**Selecting from tungsten vacancies by defect formation energy**

The question is this. Which of 15 tungsten vacancies has a defect formation energy of 2.6 eV, within 0.1 eV? The defect formation energy is calculated for one candidate at a time, with rev-vdW-DF2 in VASP. The table below gives the outward shift of the neighbours of each candidate, taken from earlier calculations.

| candidate | crystal structure | defect | mean outward shift of neighbours (Å) |
|---|---|---|---|
| W2TeSe2S | P3m1 | W vacancy (next to 3 Se and 3 Te), cell of 23 atoms | 0.00 |
| NbW3Se6S2 | P3m1 | W vacancy (site 1 of 3), cell of 35 atoms | -0.02 |
| ZrWSeS3 | P3m1 | W vacancy, cell of 23 atoms | 0.10 |
| NbW2SnS8 | P-6m2 | W vacancy, cell of 35 atoms | 0.07 |
| W2Se3S | P-3m1 | W vacancy (next to 6 Se), cell of 35 atoms | -0.04 |
| NbWTe4 | P-6m2 | W vacancy, cell of 23 atoms | -0.07 |
| NbWTe3S | P3m1 | W vacancy, cell of 23 atoms | 0.01 |
| NbW3Se8 | Pmm2 | W vacancy (site 3 of 3), cell of 23 atoms | 0.04 |
| W3MoTe4Se4 | P3m1 | W vacancy (next to 6 Se), cell of 35 atoms | 0.06 |
| TaWTe4 | P-6m2 | W vacancy, cell of 23 atoms | -0.06 |
| WMoTe2Se2 | P3m1 | W vacancy, cell of 23 atoms | 0.00 |
| W2Mo2Te7Se | P3m1 | W vacancy (next to 3 Se and 3 Te), cell of 35 atoms | 0.00 |
| WMoTe3S | P-3m1 | W vacancy, cell of 35 atoms | -0.09 |
| WSeS | P-6m2 | W vacancy (next to 6 S), cell of 23 atoms | 0.03 |
| WMoSe3S | P3m1 | W vacancy, cell of 23 atoms | -0.04 |

Earlier results suggest a rule that holds for tungsten vacancies. Where the outward shift of the neighbours is larger, the defect formation energy is mostly higher as well. We follow this rule in choosing candidates.

First, the W vacancy in NbWTe3S is calculated. Its defect formation energy is 3.0 eV. Too high. We move to a smaller outward shift of the neighbours and select the W vacancy in W2TeSe2S, with 0.00 Å. There the value is 3.0 eV. The result lies above the target. We therefore turn to a crystal with a smaller outward shift of the neighbours: the W vacancy in W2Se3S, at -0.04 Å. Its value is 4.8 eV. The result for the W vacancy in W2Se3S moved away from the target, against the rule of thumb. The outward shift of the neighbours is not all that counts. The search continues. Since the value is too high, we picked the W vacancy in WMoTe3S, which has a smaller outward shift of the neighbours of -0.09 Å. The result is 2.6 eV. This is the crystal we were looking for.